## Selecting from crystals of space group P-3m1 by formation energy

We search 14 crystals of space group P-3m1 for a formation energy of -1.6342 eV/atom within 0.0600 eV/atom, calculating each candidate separately with LDA in SIESTA 5.4.2.

Below, we list the mean atomic mass that is already known for each candidate.

```json
[
  {"candidate": "InAuI4", "mean atomic mass (u)": 136.56},
  {"candidate": "Ru3Si2", "mean atomic mass (u)": 71.88},
  {"candidate": "Li2Ag4O3", "mean atomic mass (u)": 54.82},
  {"candidate": "BaLi2S2", "mean atomic mass (u)": 43.07},
  {"candidate": "Sc4GeTe7", "mean atomic mass (u)": 95.47},
  {"candidate": "Ti3TaS8", "mean atomic mass (u)": 48.42},
  {"candidate": "Sb3Se2S", "mean atomic mass (u)": 92.55},
  {"candidate": "Ge2Sb2S5", "mean atomic mass (u)": 61.01},
  {"candidate": "As3Se2S", "mean atomic mass (u)": 69.13},
  {"candidate": "BaMg2As2", "mean atomic mass (u)": 67.16},
  {"candidate": "PtSb2", "mean atomic mass (u)": 146.20},
  {"candidate": "Ni2RuGe6", "mean atomic mass (u)": 72.69},
  {"candidate": "Al2Ge2S5", "mean atomic mass (u)": 39.95},
  {"candidate": "Bi3Se2S", "mean atomic mass (u)": 136.16}
]
```

For crystals of space group P-3m1, earlier results link a higher mean atomic mass to a higher formation energy in most cases, and the choice of the next candidate follows this trend. For Li2Ag4O3, the first candidate, the calculation yields -0.6984 eV/atom. That is too high, so the next candidate has a lower mean atomic mass: BaLi2S2, at 43.07 u. It gives -1.8647 eV/atom. From a straight line through the last two points, the target lies at a mean atomic mass near 45.39 u. The nearest remaining crystal, Ti3TaS8 at 48.42 u, returns -1.6091 eV/atom. This crystal meets the target, and the search ends.